## On the choice of biaxial strain in the (010) plane for a given minimum direct gap of Lu2TaNbO8 (P2)

At what biaxial strain in the (010) plane does Lu2TaNbO8 (P2) attain a minimum direct gap of 3.568 eV, to within 0.020 eV? Calculations with PBE in VASP are used to answer this. Within this study, a crystal can be evaluated at -2.4, -1.2, 0, +1.2 and +2.4 % only.

The initial setting is +1.2 %. This gives 3.667 eV.

The value is too high. Since one run alone does not indicate the direction, a further calculation is performed at 0 %. It yields 3.778 eV.

A linear estimate from the two latest runs gives approximately +2.3 %. The nearest available setting is +2.4 %, where the result is 3.582 eV.

The target of 3.568 eV is thereby met within the tolerance, and the search stops here.